Goal: a density of 6.62 g/cm³, within 0.20 g/cm³, among 11 crystals of space group Cmmm. Candidates are run singly with PBEsol in VASP 6.6.1.

Each candidate's mean atomic mass is known in advance:

| candidate | mean atomic mass (u) |
|---|---|
| Si3SnO8 | 27.58 |
| TaW | 182.39 |
| TiMo | 71.91 |
| AlNi4Bi | 78.46 |
| TiNb | 70.39 |
| Ge | 72.63 |
| Ca2PtS3 | 61.90 |
| MgZn3O4 | 35.56 |
| LaAl2Cu3 | 63.92 |
| MgW | 104.07 |
| TlB3P4 | 45.09 |

The choice is guided by earlier results for crystals of space group Cmmm: where the mean atomic mass is higher, the density is mostly higher as well.

The first candidate is AlNi4Bi, with a density of 9.52 g/cm³. The result is above target. Next is MgZn3O4, with a lower mean atomic mass of 35.56 u, giving 6.12 g/cm³. A straight-line estimate gives a mean atomic mass of about 41.87 u. Of the remaining candidates, TlB3P4 at 45.09 u is nearest. Result: 5.77 g/cm³. The result for TlB3P4 moved away from the target, against the rule of thumb. Mean atomic mass is not the only factor. Ca2PtS3 follows, chosen for its higher mean atomic mass of 61.90 u. Result: 4.70 g/cm³. The rule of thumb fails for Ca2PtS3: its result is further from the target. Factors besides mean atomic mass play a part. To raise the value, Ge (mean atomic mass 72.63 u, so higher) is tried: 6.48 g/cm³. The target is met within the tolerance, and this crystal ends the search.